I wanted to find the biaxial strain in the (010) plane at which ScVMo2 (P2/m) has a volume per atom of 16.6 Å³ (tolerance 0.1 Å³), so I ran UPET with PET-MAD-S 1.6 at several settings. Any run I do has to be at one of -1.5, 0, +1.5 and +3 %, as no other settings are possible.

At 0 %, the first result was 16.2 Å³. The last result was too low, and since stretching a crystal usually gives it more volume, +1.5 % was the sensible next setting. That run gave 16.4 Å³. A straight line through the last two runs reaches the target at about +3.0 %. The nearest setting I could use was +3 %, and it gave 16.6 Å³. This meets the target of 16.6 Å³ within the tolerance, and I ended the search after three runs.

Listed in the order I made them, these are all the runs mentioned above.

| strain (%) | volume per atom (Å³) |
|---|---|
| 0 | 16.2 |
| 1.5 | 16.4 |
| 3 | 16.6 |